The question addressed is at which pressure the isotopically pure lattice thermal conductivity at 300 K of TiPdGe (half-Heusler) comes to 45.65 W/(m K), within 0.70 W/(m K). It is answered with PBEsol calculations in Quantum ESPRESSO 7.5. The available settings are limited to 0, 5, 10 and 20 GPa.

A value of 30.56 W/(m K) results from the initial run at 0 GPa. The first run was made at one end of the available settings, and its value was too low. Only settings on one side remain, so 5 GPa was run next. It gave 35.37 W/(m K).

From a straight line through the two most recent results, the target is expected near 15.7 GPa. At 20 GPa, the closest available setting, 45.46 W/(m K) is obtained. This is within the tolerance, and the search ends after three runs.

All runs are reported below in the sequence in which they were performed.

```
pressure (GPa),"lattice thermal conductivity at 300 K, single isotopes (W/(m K))"
0,30.56
5,35.37
20,45.46
```